Which pressure gives the wanted minimum direct gap for MgZnPI (P3m1)

The task is to find the pressure at which the minimum direct gap of MgZnPI (P3m1) reaches 1.35 eV, within 0.02 eV. Calculations with PBE+D3 in SIESTA answer it. Only 0, 2, 4 and 8 GPa can be used. Other settings are not available for runs.

At 0 GPa, the first calculation gives 0.96 eV.
The first run used the setting at one end of the range. Its value was too low. Only settings on one side remain. The next run uses 4 GPa. It gives 1.19 eV.
A linear estimate from the last two runs points to about 6.8 GPa. The closest setting that can be used is 8 GPa. The result there is 1.35 eV.
This is within the tolerance. The search ends.